Which of the crystals of two elements has the required electronic permittivity?

Which of 9 crystals of two elements has an electronic permittivity of 11.96, to within 0.20? The electronic permittivity is calculated with r2SCAN+D3(BJ) in the unnamed plane-wave code, one candidate at a time.

Earlier calculations have provided the minimum direct gap for every candidate. These are collected in the following table.

| candidate | structure | minimum direct gap (eV) |
|---|---|---|
| SrO2 | Cmcm | 3.4 |
| GeO2 | P3_121 | 4.3 |
| MoS2 | P6_3/mmc | 1.7 |
| ZrO2 | I4_1/amd | 4.7 |
| AlP | zinc blende | 4.0 |
| Y2O3 | P-3m1 | 5.3 |
| Ge3N4 | P6_3/m | 2.7 |
| BeO | P4_2/mnm | 8.2 |
| GaN | wurtzite | 2.4 |

Previous results for crystals of two elements suggest that a larger minimum direct gap generally accompanies a lower electronic permittivity. The choice of candidate is guided by this.

For the first candidate, GaN, we obtain an electronic permittivity of 5.39.

Too low, so a smaller minimum direct gap is wanted. We take MoS2 (1.7 eV), which yields 11.83.

This is the crystal we were looking for, so the search ends here.